Task: among 13 crystals of three elements, find one with a mean nearest-neighbour distance of 2.5440 Å, within 0.0300 Å. Each candidate is calculated separately with PBE in VASP. Below, the known mean atomic mass of each candidate is listed:

```
candidate	mean atomic mass (u)
MgZnO2 (C2/m)	30.4
Al2InP3 (R3)	43.6
YAgAs2 (P4/nmm)	86.7
ZrTaC (P3m1)	94.7
Al3Pd4Sn (R3)	78.2
GaSn2N (P6_3/mmc)	80.3
In7Sb5As2 (R3m)	111.6
Ba6GaN5 (P6_3/mcm)	80.3
CaNi2Si2 (I4/mmm)	42.7
Mn2Ni3Cu3 (P-4m2)	59.6
Ti4GeC3 (P-43m)	37.5
Li6NiCl8 (Fm-3m)	25.6
CaOsSe3 (I4/mcm)	93.4
```

In earlier results for crystals of three elements, crystals with a higher mean atomic mass mostly show a larger mean nearest-neighbour distance. That is the rule used here to select candidates. Starting with CaNi2Si2, the result is 2.4681 Å. Since the result is too low, we pick a crystal with a higher mean atomic mass, namely Al2InP3 (43.6 u), and get 2.4091 Å. Moving to Al2InP3 took the value away from the target. Since mean atomic mass does not tell the whole story, the search continues. Since the result is too low, we pick a crystal with a higher mean atomic mass, namely Mn2Ni3Cu3 (59.6 u), and get 2.5615 Å. The search among the candidates therefore ends with this crystal, whose result lies within the tolerance.